Selection among crystals that contain arsenic by minimum direct gap

Among 13 crystals that contain arsenic we look for a crystal whose minimum direct gap is 0.72 eV to within 0.06 eV. Each candidate is calculated separately with PBE+D3(BJ), using SIESTA 5.4.2. The structures used here come from an earlier relaxation with PBE.

The search is guided by the mean atomic mass, which is known for all candidates:

```
candidate          mean atomic mass (u)
Ga3AlAs4 (Cm)                     66.98
Al4InAs2P3 (R3m)                  46.55
Al2Ga3As5 (R3m)                   63.77
AlGa2Sb2As (Imm2)                 80.81
Al2Ga3As4P (R3m)                  59.38
AlGa2As2P (P3m1)                  57.87
Al3GaAs3P (R3m)                   50.80
Sr4As2O (I4/mmm)                  73.76
Al3Ga2As5 (I-4m2)                 59.50
Zn2As2O7 (C2/m)                   35.69
Ga7As6P (R3m)                     69.18
Al4SbAsP2 (Cm)                    45.82
Ca4LiGaAs4 (Cm)                   53.67
```

For crystals that contain arsenic, earlier results suggest that a higher mean atomic mass usually comes with a smaller minimum direct gap, so the choice follows that trend.

The first candidate is Al2Ga3As4P. Its minimum direct gap comes out as 0.83 eV.

The result is above the target. The next candidate should have a higher mean atomic mass, and Al3Ga2As5 (mean atomic mass 59.50 u) gives 1.12 eV.

The result for Al3Ga2As5 does not follow the rule of thumb, since it is further from the target. The mean atomic mass is only part of the picture, and the search goes on. Since the value exceeds the target, we turn to a crystal with a higher mean atomic mass, Ga3AlAs4 (66.98 u). Its result is 0.54 eV.

The last two points, taken on a straight line, give about 64.66 u as the mean atomic mass for the target. The nearest remaining crystal is Al2Ga3As5, at 63.77 u, and it yields 0.73 eV.

This crystal is the one sought, and the search ends.